**Tuning the minimum direct gap of Si (diamond) by thickness of a hydrogen-capped film with (001) faces**

For Si (diamond), we want the thickness of a hydrogen-capped film with (001) faces at which its minimum direct gap equals 1.6 eV within 0.1 eV. Runs with AM05 in SIESTA 5.4.2 settle this. Calculations were possible only at 4.1, 5.4, 6.8 and 8.2 Å.

The first run, at 4.1 Å, gives 2.4 eV.

Because the starting setting was already at the edge of the range, a result that is too high leaves the search with only one direction to move in. Trying 6.8 Å next gives 1.6 eV.

Since the result now agrees with the target within the tolerance, no further runs are needed.